For Fe6CoPt (P4/mmm), we look for the biaxial strain in the (100) plane that brings the volume per atom to 11.610 Å³, within 0.020 Å³. Each run uses EAM in LAMMPS. The runs are limited to -0.8, 0, +0.8 and +1.6 %, and nothing in between.

We start at 0 % and get 11.496 Å³.

Right now we are too low. Here the physics helps: stretching a crystal usually gives it more volume. That points us to +1.6 %, which gives 11.723 Å³.

A straight line through our last two results says about +0.80 %. We pick +0.8 %, the setting nearest to it, and get 11.610 Å³.

That falls inside the tolerance around the target, and we are done after three runs.

Let's put every run in one table, in the order we made them.

```
strain (%)  volume per atom (Å³)
0                         11.496
1.6                       11.723
0.8                       11.610
```